The goal is a band gap of 0.77 eV, within 0.06 eV. We test 8 crystals of space group R3 that contain oxygen one by one, using optB88-vdW in VASP. Structural relaxation was done separately, with PBEsol. For each candidate, the known mean atomic mass is given below.

| candidate | mean atomic mass (u) |
|---|---|
| Al3GaO6 | 24.7 |
| HfZn2SnO6 | 52.4 |
| ScFeBi2O6 | 61.5 |
| ScGa2InO6 | 39.5 |
| Ga2InBiO6 | 55.9 |
| GaIn3O6 | 51.0 |
| AlGa2InO6 | 37.7 |
| Li4TaNb2BiO12 | 39.8 |

The choice follows a trend from earlier results for crystals of space group R3 that contain oxygen: where the mean atomic mass is higher, the band gap is mostly smaller. The search begins with ScGa2InO6, which gives 2.91 eV. Too high, so a crystal with a higher mean atomic mass is tried: ScFeBi2O6, at 61.5 u, which gives 0.77 eV. This is the crystal sought. In total, two runs were made.